Among 11 crystals that contain cadmium, the one with a Debye temperature of 181 K, within 1 K, is sought. Candidates are calculated one after another with bond-order, using LAMMPS 22 Jul 2025. The mean nearest-neighbour distance of each candidate, known from earlier calculations, is listed in the following table.

| candidate | structure | mean nearest-neighbour distance (Å) |
|---|---|---|
| Zn2CdTe3 | C222_1 | 2.6500 |
| ZnCd4Te5 | Imm2 | 2.7302 |
| ZnCdTe2 | I-42d | 2.6672 |
| ZnCd2Te3 | Cmc2_1 | 2.6856 |
| ZnCdTe2 | P3m1 | 2.6666 |
| Cd2TeSe | P-4m2 | 2.6753 |
| Cd2TeSe | Pmn2_1 | 2.6644 |
| ZnCdTe2 | P-4m2 | 2.6746 |
| Cd4Te3Se | P-43m | 2.7068 |
| Cd2TeSe | P3m1 | 2.6634 |
| CdSe | zinc blende | 2.6170 |

Among crystals that contain cadmium, earlier calculations indicate that those with a larger mean nearest-neighbour distance generally have a lower Debye temperature, and the selection was made on this basis.

ZnCdTe2 (P-4m2) is calculated first and gives 198 K.

The result lies above the target, so ZnCd4Te5, whose mean nearest-neighbour distance is larger at 2.7302 Å, is calculated next. It yields 182 K.

Its value lies within the tolerance, and it is thus the crystal sought.